**Screening crystals that contain nitrogen for a given band gap**

Among 15 crystals that contain nitrogen, which one comes to a band gap of 2.989 eV, within 0.200 eV? To find out, G0W0@PBE calculations are run in ABINIT, one crystal at a time. Structural relaxation was done first, with PBE, and the calculations here were run on the resulting structures. Each candidate's mean atomic mass is known beforehand:

```
candidate  structure  mean atomic mass (u)
ScGaN2          P3m1                 35.67
SrZn2N2        P-3m1                 49.28
CaZn2N2        P-3m1                 39.77
YAlGaN3         P3m1                 37.94
YN         rock salt                 51.46
ScTaN2F2       P-4m2                 48.65
AlN         P6_3/mmc                 20.49
InAlN2          P3m1                 42.45
YGaN2          P-4m2                 46.66
YAlN2         P4/mmm                 35.98
GaInN2         P-4m2                 53.14
Li3N          P6/mmm                  8.71
CaMg2N2        P-3m1                 23.34
ScAlGaN3        P3m1                 30.61
AlN        rock salt                 20.49
```

To choose among the candidates, we use what earlier results show for crystals that contain nitrogen: a higher mean atomic mass mostly comes with a smaller band gap.

The first candidate is YN, with a band gap of 0.630 eV.

The value falls short, so the next choice is ScAlGaN3, with a lower mean atomic mass of 30.61 u. It comes out at 2.463 eV.

The linear estimate from the last two results is a mean atomic mass of about 24.63 u. The closest remaining candidate is CaMg2N2 (23.34 u). It gives 2.966 eV.

The result is within the tolerance. This is the crystal we were searching for.